Target change in volume per atom for NbBiO4 (I-4m2), varying the pressure

The question is at which pressure the change in volume per atom of NbBiO4 (I-4m2) comes to -9.94 %, within 0.30 %. It is settled by r2SCAN calculations run in VASP. The settings open to us are limited to 5, 10, 15 and 20 GPa.

Run one is at 5 GPa and gives -2.95 %. Result too high at the extreme setting used first. Only one side is left to try, starting with 10 GPa: -5.49 %. The last two runs give a linear estimate of about 18.8 GPa. Nearest available: 20 GPa, with -9.75 %. Target reached within the tolerance after three runs, so no further runs are needed.